### Band gap of films that contain magnesium: search for a target value

Target: a band gap of 1.294 eV, within 0.090 eV. Candidates: 12 films that contain magnesium. Method: r2SCAN in the unnamed plane-wave code, one candidate per run. Values of mean nearest-neighbour distance for each candidate, from earlier calculations, are listed below.

| candidate | crystal structure | film | mean nearest-neighbour distance (Å) |
|---|---|---|---|
| Mg2C(110) | antifluorite | 7.7 Å | 2.2687 |
| Mg2ZnCdSe4(100) | I-42m | 11.8 Å | 2.4468 |
| Li2Mg(100) | Cmcm | 7.3 Å | 2.8129 |
| Mg2SbN3(110) | Cmc2_1 | 15.4 Å | 1.9901 |
| MgZnO2(010) | C2/m | 6.0 Å | 1.9873 |
| CaMg2Sb2(10-11) | P-3m1 | 7.1 Å | 2.8148 |
| MgSiP2(110) | I-42d | 8.1 Å | 2.2784 |
| SrMg2As2(11-20) | P-3m1 | 8.8 Å | 2.7173 |
| MgO(110) | rock salt | 10.4 Å | 2.0450 |
| MgSb2O6(100) | P4_2/mnm | 7.0 Å | 1.9444 |
| Mg2V2O7(110) | C2/m | 5.0 Å | 1.7603 |
| MgAg2GeTe4(100) | I-42m | 9.5 Å | 2.6317 |

Earlier results for films that contain magnesium show that those with a larger mean nearest-neighbour distance mostly have a smaller band gap. This guides the choice of candidates. The search starts with MgSb2O6(100), which gives 2.439 eV. Above target. Next is Mg2ZnCdSe4(100), with a larger mean nearest-neighbour distance (2.4468 Å). Result: 0.920 eV. Fitting a straight line to the last two points, the target corresponds to a mean nearest-neighbour distance near 2.3231 Å. MgSiP2(110), at 2.2784 Å, is the nearest candidate left and yields 1.311 eV. This meets the target of 1.294 eV, so the search ends with this crystal after three runs.